**Crystals that contain sulfur: screening by effective electron mass**

Search among 13 crystals that contain sulfur for an effective electron mass of 0.096 mₑ, tolerance 0.007 mₑ. Each candidate run separately with PBEsol in SIESTA. Geometry came from an earlier relaxation with r2SCAN, not with the method used here.

Band gap of the candidates, from earlier calculations:

<table>
<tr><th>candidate</th><th>structure</th><th>band gap (eV)</th></tr>
<tr><td>Mg4Ga2Ag2Se7S</td><td>Pm</td><td>1.6</td></tr>
<tr><td>Mg2GaAgS4</td><td>Pmn2_1</td><td>2.3</td></tr>
<tr><td>Cd2Ag4GeSnS8</td><td>Pm</td><td>0.5</td></tr>
<tr><td>MgCd5S6</td><td>P31m</td><td>1.5</td></tr>
<tr><td>Zn7Se3S4</td><td>R3m</td><td>1.6</td></tr>
<tr><td>Zn5TeSeS3</td><td>Imm2</td><td>1.2</td></tr>
<tr><td>Pb2SeS</td><td>P3m1</td><td>1.2</td></tr>
<tr><td>Ga2HgS4</td><td>I-4</td><td>1.8</td></tr>
<tr><td>In2HgS4</td><td>I-4</td><td>1.3</td></tr>
<tr><td>ZnCd4Se2S3</td><td>R3m</td><td>0.6</td></tr>
<tr><td>Mg4Hg2SeS5</td><td>P3m1</td><td>0.6</td></tr>
<tr><td>Cd12TeSe2S9</td><td>P31m</td><td>0.5</td></tr>
<tr><td>Al2HgS4</td><td>I-4</td><td>2.2</td></tr>
</table>

Earlier results on crystals that contain sulfur: band gap and effective electron mass mostly rise together. A larger band gap usually means a larger effective electron mass. This guides which candidate to try.

Run 1 is Ga2HgS4. Its effective electron mass comes out at 0.196 mₑ.

Over target, so smaller band gap next. Candidate ZnCd4Se2S3, band gap 0.6 eV. Result: 0.089 mₑ.

The crystal we looked for is found. The search ends.